Using PBEsol in the unnamed plane-wave code, we search for the share of Ga replaced by In at which the static permittivity of Ga2C3N6 (R-3c) comes to 12.3, allowing a deviation of 0.1. The calculations cover only the settings 0, 25, 50, 75 and 100 %.

We begin at 50 % and obtain 11.0. This value is too low, and one run does not tell us which way to go, so we add a second run at 75 %. It gives 10.3. A straight line through the last two runs reaches the target at about 4 %. The nearest available setting is 0 %, and it gives 12.3. The result is close enough to the target of 12.3, so no further run is needed.